At what strain along [11-20] under uniaxial stress does GeBi4Te7 (P-3m1) reach a band gap of 0.25 eV, to within 0.01 eV? To find out, we run rev-vdW-DF2 calculations in VASP 6.6.1 at several settings. Calculations are possible at 0, +1.2, +2.4 and +3.6 %, and at no other settings.

We start at 0 % and get 0.39 eV. With the first run at the end of the range already too high, every remaining candidate lies on one side. The workflow picks +1.2 % and obtains 0.35 eV. From the last two runs, a linear estimate lands at about +4.2 %. The closest setting we have is +3.6 %. There the value is 0.25 eV. Since the value is within the tolerance, the workflow stops at this point.